The question is at which biaxial strain in the (0001) plane the minimum direct gap of Ta2Zn4O9 (P-3c1) reaches 3.73 eV, within 0.01 eV. Calculations with r2SCAN in VASP 6.6.1 answer it. The only settings that can be computed are -1.5, -1, -0.5 and 0 %.

A first calculation at 0 % yields 3.60 eV.
The first run was made at a setting at one end of the range, and its value was too low, so only settings on one side remain. The next run therefore uses -0.5 %, which gives 3.66 eV.
By a linear estimate, the target lies at about -1.08 %. We take the nearest available setting, -1 %. The result is 3.73 eV.
This is within the tolerance of the target. The search stops here.